**The density of crystals of space group C2/c and a search for a set value**

There are 12 crystals of space group C2/c to choose from. We want one with a density of 20.9 g/cm³, give or take 0.4 g/cm³. We calculate one candidate at a time with EAM in LAMMPS.

For each candidate, the mean atomic mass is known in advance. The values are listed here.

```
candidate  mean atomic mass (u)
AuPt2                     195.7
TiTa2W                    148.4
AuPt3                     195.6
CoPd3                      94.5
NiPd3                      94.5
AgAuPt                    166.6
Ni2Pd                      74.6
Fe2Pd                      72.7
CuAu2                     152.5
Co2Pd                      74.8
TaW2Mo                    161.1
AlCuAg2                    76.6
```

Earlier results for crystals of space group C2/c show a trend. Those with a higher mean atomic mass mostly have a higher density. I used this to choose the next candidate.

First we calculate Ni2Pd. It gives 10.0 g/cm³. Since the result is too low, we look for a higher mean atomic mass. AuPt3 has 195.6 u. Its result is 20.1 g/cm³. That value is too low. We move to a higher mean atomic mass and take AuPt2, whose mean atomic mass is 195.7 u. The result is 20.9 g/cm³. This result is within the tolerance, so the search is over. This is the crystal we wanted.